In this example we search 9 films with (010) faces for one with an ionisation energy of 4.99 eV, within 0.05 eV. Each candidate's ionisation energy is calculated in turn with PW91 in GPAW. A separate method, PBE, was used to relax the crystal structures before these calculations were run. From earlier calculations we already know the band gap of each candidate:

| candidate | crystal structure | film | band gap (eV) |
|---|---|---|---|
| MgHf2O5(010) | Cmcm | 10.4 Å | 3.612 |
| Sb4Te3S3(010) | C2/m | 4.1 Å | 1.581 |
| GeSn2Te2Se(010) | P2_1/m | 6.5 Å | 0.711 |
| Mg2TeS(010) | Cm | 4.3 Å | 3.155 |
| GaInAsP(010) | Cm | 8.3 Å | 1.234 |
| Sc2GeTe2Se2(010) | Imm2 | 8.7 Å | 0.680 |
| MgZnCd2Te4(010) | Cm | 6.9 Å | 1.742 |
| ZnCd2SeS2(010) | Imm2 | 8.3 Å | 1.492 |
| Ge2SnTe2S(010) | Cm | 8.4 Å | 0.803 |

For films with (010) faces, earlier results suggest that the ionisation energy is mostly higher where the band gap is larger. This is our guide in choosing the next candidate.

We begin with Mg2TeS(010), which gives an ionisation energy of 6.16 eV.

Since the value is too high, we look for a smaller band gap. Sb4Te3S3(010) has 1.581 eV, and its result is 4.96 eV.

This is within the tolerance, so this crystal is the one we were looking for.